For ZrHfO4 (P-4m2), the question was at which strain along [110] under uniaxial stress its minimum direct gap would equal 4.301 eV, within 0.020 eV. It was answered with PBE calculations run in CP2K. All crystal structures came from an earlier relaxation with PBEsol. The settings open to the runs were limited to 0, +1, +2 and +3 %.

The starting point was +3 %, where the value came out as 4.178 eV.

The value from the first run, made at the edge of the available settings, was too low. This left settings on one side only. +2 % came next and gave 4.295 eV.

The result matched the target of 4.301 eV within the tolerance, and no further runs were made.